The question considered here is the biaxial strain in the (10-10) plane at which HfTi2Pb3O9 (P-3m1) attains a band gap of 1.924 eV, with a tolerance of 0.007 eV. Calculations with PBE, carried out in CP2K 2026.2, are used to answer it. Calculations are available only at -3, -2, -1 and 0 %.

A first calculation at 0 % yields 2.065 eV. A value that is too high at the very edge of the range leaves only one direction open. Accordingly, -2 % is tried next, with a result of 1.974 eV. A linear estimate from the last two runs places the target at about -3.1 %. The run is made at -3 %, the nearest available setting, and gives 1.927 eV. The result meets the target of 1.924 eV within the tolerance, so the search stops after three runs.